The question is which of 13 crystals that contain nitrogen has a maximum zone-centre phonon frequency without LO shift of 1072.44 cm⁻¹, within 20.00 cm⁻¹. The maximum zone-centre phonon frequency without LO shift is calculated for one candidate at a time with PET-MAD-S 1.6 in UPET 0.3.1. For all candidates the mean atomic mass is available in advance. It is listed below.

| candidate | mean atomic mass (u) |
|---|---|
| Nb8C3N5 (Pmmm) | 53.1 |
| Y2Sc3N5 (I4/mmm) | 38.3 |
| AlAuN2 (R3m) | 63.0 |
| InN (wurtzite) | 64.4 |
| Zr5HfC3N3 (Cm) | 59.4 |
| ScIn2BN4 (Pm) | 42.7 |
| HfNb4C2N3 (R3m) | 61.6 |
| Mo2Sn2N5F5 (Pm) | 42.5 |
| B5Sb3N2 (Imm2) | 44.7 |
| NbMo3C2N2 (P3m1) | 54.1 |
| ScAl2B3N6 (P31m) | 17.9 |
| Y3Ga2N5 (C2/m) | 47.6 |
| HfTi2TaN4 (I-4m2) | 63.9 |

The selection relies on a trend found earlier for crystals that contain nitrogen: a higher mean atomic mass mostly accompanies a lower maximum zone-centre phonon frequency without LO shift.

1. For Y2Sc3N5, the first candidate, the calculation gives 637.79 cm⁻¹.
2. Being below the target, the result points to a crystal with a lower mean atomic mass. For ScAl2B3N6, with 17.9 u, the calculation gives 1069.13 cm⁻¹.

This crystal is therefore the one sought, and the search ends.